Crystals that contain tungsten screened for a target density

The question addressed here is which of 11 crystals that contain tungsten reaches a density of 7.841 g/cm³, with a tolerance of 0.080 g/cm³. It is answered by calculating the density with SevenNet-0+D3(BJ) in SevenNet, candidate by candidate. For all candidates, the mean atomic mass is available in advance, as shown below.

| candidate | structure | mean atomic mass (u) |
|---|---|---|
| WMoSe4 | C2/m | 99.3 |
| Cu2WP2Cl2 | Fmm2 | 63.4 |
| W4Te3Se5 | P3m1 | 126.1 |
| AlGaWO6 | P-42_1m | 41.8 |
| WMoSe2S2 | P3m1 | 83.6 |
| HfWSi2O8 | Imm2 | 45.5 |
| WS2 | R3m | 82.7 |
| WMoSe4 | P-6m2 | 99.3 |
| W3MoS8 | R3m | 75.3 |
| Gd2WSiO8 | I-4 | 54.5 |
| W4Te3S5 | Pm | 106.5 |

Among crystals that contain tungsten, earlier results indicate that a higher mean atomic mass mostly goes with a higher density. The choice of candidates follows this trend. The initial calculation, for Cu2WP2Cl2, returns 4.813 g/cm³. This lies below the target. With its higher mean atomic mass of 106.5 u, W4Te3S5 is calculated next and gives 8.754 g/cm³. That is too high, so the next candidate has a lower mean atomic mass: WS2, at 82.7 u. It gives 7.890 g/cm³. The deviation from the target is within the tolerance, which identifies this crystal as the one sought.